Finding a crystal with a chosen maximum zone-centre phonon frequency without LO shift among crystals that contain sulfur

We search 14 crystals that contain sulfur for a maximum zone-centre phonon frequency without LO shift of 329.4 cm⁻¹, allowing 8.0 cm⁻¹ either way. One candidate at a time, the maximum zone-centre phonon frequency without LO shift is calculated with PET-OMat-S+D3(BJ) in UPET. From earlier calculations, we already know the mean nearest-neighbour distance of each candidate. The table below lists these values.

```
candidate,structure,mean nearest-neighbour distance (Å)
Ga5InSe4S2,Cm,2.43
Li2ZrSO6,R3,1.77
TiSnSe2S2,P3m1,2.55
In8Se5S3,Cm,2.59
Ga2SeS,P-6m2,2.41
In8Se5S3,P3m1,2.62
Ga4TeSe2S,P2/m,2.45
ScAgTeS,I2_12_12_1,2.55
BiSeS,C2/m,2.57
In2AgAuS4,P222_1,2.46
WS2,P6_3/mmc,2.41
GeSeS,P3m1,2.48
Hf2Se3S,Cm,2.60
GaIn5Se5S,Cm,2.58
```

For crystals that contain sulfur, earlier results point to an opposite trend: a larger mean nearest-neighbour distance mostly means a lower maximum zone-centre phonon frequency without LO shift. That trend guides our choice. The search opens with Ga5InSe4S2, whose calculated maximum zone-centre phonon frequency without LO shift is 317.3 cm⁻¹. The result is below the target. We therefore move to a smaller mean nearest-neighbour distance and try Ga2SeS (2.41 Å), which gives 337.1 cm⁻¹. This crystal matches the target of 329.4 cm⁻¹, so the search ends after two runs.